### Finding the pressure that gives ScBP2 (Amm2) a chosen lattice parameter c

Let's find the pressure at which the lattice parameter c of ScBP2 (Amm2) hits 5.2000 Å, within 0.0100 Å. We use VASP 6.6.1 with PBEsol for each run. Keep in mind that runs are possible only at 0, 4, 8 and 12 GPa, and at no other setting.

At 0 GPa, our first calculation comes out at 5.3809 Å. Here the physics tells us where to go: pressure usually shortens the lattice parameters. Our value is too high, so we step to 4 GPa and get 5.2831 Å. The linear estimate from the last two runs is about 7.4 GPa. We take 8 GPa, the nearest setting we have, which gives 5.2024 Å. This is close enough to 5.2000 Å, and we can stop after three runs.